## The lattice parameter a of Fe7Co4Ni3 (P4/mmm) as a function of pressure

We searched for the pressure that brings the lattice parameter a of Fe7Co4Ni3 (P4/mmm) to 2.8644 Å within 0.0050 Å, calculating each setting with PET-OMat-S in UPET. Calculations are available only at 0, 4, 8 and 16 GPa, so the answer is limited to these settings.

We started at 4 GPa, which gives 2.8855 Å. The value so far is too high, and since pressure usually shortens the lattice parameters, the next run moved to 16 GPa, which gave 2.8350 Å. A straight line through the last two runs reaches the target at about 9.0 GPa. The nearest available setting is 8 GPa, which gives 2.8631 Å. The target, 2.8644 Å, is thus reached within the tolerance after three runs, and the search ends.